The goal is a transverse speed of sound of 4.16 km/s, with a tolerance of 0.10 km/s, among 15 crystals that contain niobium. We work through them one by one with PBEsol calculations in the unnamed plane-wave code.

The mean atomic mass of every candidate is known in advance, so here it is.

| candidate | structure | mean atomic mass (u) |
|---|---|---|
| Nb2WCN2 | Amm2 | 68 |
| Ba2NbGaO6 | P4/mmm | 53 |
| TaNb2CN2 | Amm2 | 68 |
| NbMo | CsCl type | 94 |
| NbSi3C4 | P3m1 | 28 |
| TaNbN2 | Amm2 | 75 |
| Ti3NbSi2Ge2 | Pmmm | 55 |
| NbNi2Si2 | I4/mmm | 53 |
| Nb2VCN2 | Amm2 | 46 |
| TaNb5N6 | P-62m | 61 |
| TiNbAl12W2 | Pmmm | 52 |
| Lu3NbO7 | Cmcm | 66 |
| Nb2Mo | I4/mmm | 94 |
| Ta3Nb | Fm-3m | 159 |
| Ti3NbSi4 | Pmm2 | 44 |

We can lean on what is known for crystals that contain niobium. There, those with a higher mean atomic mass have mostly shown a lower transverse speed of sound, and this guides the choice.

The first candidate is NbNi2Si2, which gives 3.53 km/s. The result is below the target, so we pick a crystal with a lower mean atomic mass, namely NbSi3C4 at 28 u, and get 4.97 km/s. A linear estimate from the last two results points to a mean atomic mass of roughly 42 u. So we take Ti3NbSi4, whose mean atomic mass is 44 u, and get 4.26 km/s. This is close enough to the target of 4.16 km/s, so the search can stop with this crystal.